**Search among crystals of two elements for a set maximum zone-centre phonon frequency without LO shift**

Target: a maximum zone-centre phonon frequency without LO shift of 286 cm⁻¹, within 10 cm⁻¹, for one of 12 crystals of two elements. Calculations are done one at a time with rVV10 in Quantum ESPRESSO.

Listed here: volume per atom for every candidate, taken from earlier calculations.

```
candidate           volume per atom (Å³)
PbBr2 (R-3m)                       35.42
BN (Fmm2)                           9.14
NiSi2 (fluorite)                   13.74
ZnCu (CsCl type)                   13.21
WSe2 (P6_3/mmc)                    21.25
CrSe2 (P6_3/mmc)                   19.40
PbTe (rock salt)                   35.31
TaGe (zinc blende)                 25.35
NbN (rock salt)                    11.08
ZnAg (CsCl type)                   16.46
ZrN (rock salt)                    12.38
PbI2 (R-3m)                        42.69
```

For crystals of two elements, earlier results link a larger volume per atom with a lower maximum zone-centre phonon frequency without LO shift in most cases. Candidates are picked with this in mind.

1. The first calculation, for BN, gives 1325 cm⁻¹.
2. To bring the value down, PbI2 is chosen (volume per atom 42.69 Å³, larger). Result: 107 cm⁻¹.
3. The last two results, joined by a straight line, point to a volume per atom of about 37.76 Å³. Taking PbBr2, at 35.42 Å³, gives 124 cm⁻¹.
4. To bring the value up, TaGe is chosen (volume per atom 25.35 Å³, smaller). Result: 234 cm⁻¹.
5. On a linear estimate, the required volume per atom is about 20.59 Å³. The nearest remaining crystal, WSe2 with 21.25 Å³, gives 291 cm⁻¹.

This crystal fits the target, and the search ends after five runs.